# Adjusting the mean nearest-neighbour distance of ZrCu (Cm) by varying the strain along [001] under uniaxial stress

Which strain along [001] under uniaxial stress brings the mean nearest-neighbour distance of ZrCu (Cm) to 2.6089 Å, within 0.0005 Å, was established by successive PBEsol calculations with VASP. Only the settings -4.5, -3, -1.5 and 0 % can be examined, as the runs are restricted to these values.

At 0 %, the initial run yields 2.6182 Å. It is known that stretching a crystal usually moves its atoms apart. As the result so far was too high, the search continued with -3 %, yielding 2.6100 Å. Continuing in the same direction, the calculation at -4.5 % gives 2.6088 Å. This is close enough to the target of 2.6089 Å, and the search ended after three runs. By interpolation, the value would equal 2.6089 Å precisely at approximately -4.37 %.